Our question: among 13 crystals that contain titanium, which one has a formation energy of -2.71 eV/atom, to within 0.03 eV/atom? Each candidate is calculated separately with AM05 in VASP 6.6.1.

Before we start, it helps to look at the mean nearest-neighbour distance of each candidate, which is known from earlier calculations.

| candidate | mean nearest-neighbour distance (Å) |
|---|---|
| HfTi3 (Pmmm) | 2.85 |
| Ti2Pt2SiGe (P-4m2) | 2.54 |
| TiTl2F6 (P-3m1) | 2.13 |
| Ti2Al (P6_3/mmc) | 2.65 |
| TiSi2 (Fddd) | 2.52 |
| TiNiSi2 (Pmn2_1) | 2.40 |
| Ti2MoSiC2 (P-6m2) | 2.19 |
| TiPt (CsCl type) | 2.72 |
| TiNiGe2 (Pmn2_1) | 2.45 |
| TiAl (WC type) | 2.84 |
| Ti3Co4Cu (R-3m) | 2.43 |
| TiAlNiRu (P4mm) | 2.55 |
| TiPd (Pmma) | 2.70 |

Among crystals that contain titanium, earlier results show that the formation energy is mostly higher when the mean nearest-neighbour distance is larger. This guides our choice of candidate.

Starting with TiNiGe2, we get a formation energy of -0.41 eV/atom. Too high. The next candidate should have a smaller mean nearest-neighbour distance, so we take TiTl2F6, at 2.13 Å, and get -2.69 eV/atom. This lies within the tolerance, so the search ends with this crystal.